## Search over biaxial strain in the (10-10) plane for a chosen band gap of SiGe3O8 (R-3)

Runs with r2SCAN in GPAW are used to find the biaxial strain in the (10-10) plane at which SiGe3O8 (R-3) reaches a band gap of 2.70 eV. A deviation of up to 0.03 eV is accepted. Calculations are available only at -3, -2, -1 and 0 %.

A first calculation at 0 % yields 2.37 eV.
The first run used an extreme setting. Its value was too low. Only settings on one side remain. The next run uses -2 %. It gives 2.71 eV.
The result matches the target of 2.70 eV within the tolerance. No further run is needed.